### Setting strain along [010] under uniaxial stress to obtain a target density for ZrTiSi4 (F222)

Runs with PET-OMat-S in UPET 0.3.1 were made to find the strain along [010] under uniaxial stress at which ZrTiSi4 (F222) had a density of 4.426 g/cm³, within 0.004 g/cm³. Calculations could be carried out only at -0.8, 0, +0.8 and +1.6 %.

A first calculation was made at 0 %. The result was 4.480 g/cm³.

Because stretching a crystal usually lowers its density, a result that was too high indicated which side to search next. The workflow ran +1.6 % and obtained 4.428 g/cm³.

This met the tolerance, and no further runs were needed. In total, two runs were made.